Which of 8 crystals of space group Pm has a mean nearest-neighbour distance of 2.4651 Å, to within 0.0300 Å, is determined by calculating one candidate after another with PET-OMAD-S in UPET 0.3.1.

For all candidates, the mean atomic mass is available beforehand. The values are listed below.

\begin{tabular}{lr}
\hline
candidate & mean atomic mass (u) \\
\hline
HfNb3Si4 & 71.2 \\
ScNbVMo & 71.2 \\
ScHfTi2Si4 & 53.9 \\
Al2Ga5In3Sb10 & 98.2 \\
HfSiC2 & 57.6 \\
Si12GeC3 & 27.9 \\
MgCd3Te2Se2 & 96.8 \\
SiGeSnN4 & 39.4 \\
\hline
\end{tabular}

Candidates were chosen with reference to earlier results for crystals of space group Pm, which show that a higher mean atomic mass mostly goes with a larger mean nearest-neighbour distance. A first calculation is performed for HfNb3Si4 and yields a mean nearest-neighbour distance of 2.5253 Å. As the value exceeds the target, a candidate with a lower mean atomic mass is chosen, namely ScHfTi2Si4 (53.9 u), which yields 2.5095 Å. This result is too high, so a crystal with a lower mean atomic mass is taken next: SiGeSnN4, with a mean atomic mass of 39.4 u. It gives 1.8156 Å. A mean atomic mass between 39.4 u and 53.9 u is indicated by the search rule together with the results obtained so far. Since no untried candidate has a mean atomic mass within these bounds, no further calculations were carried out. The closest result, 2.5095 Å, was obtained for ScHfTi2Si4.